The question is at which biaxial strain in the (001) plane the density of Cu2ZnSnS4 (I-4) reaches 4.561 g/cm³. A tolerance of 0.006 g/cm³ is allowed. Calculations with r2SCAN+SOC in the unnamed code answer it. We can run the calculation at 0, +1.2, +2.4 and +3.6 %, and at no other setting.

The search begins at +3.6 %. This gives 4.491 g/cm³.

The value so far is too low. We know that stretching a crystal usually lowers its density. The next setting is therefore +1.2 %. It gives 4.562 g/cm³. The result is close enough to 4.561 g/cm³. No further run is needed.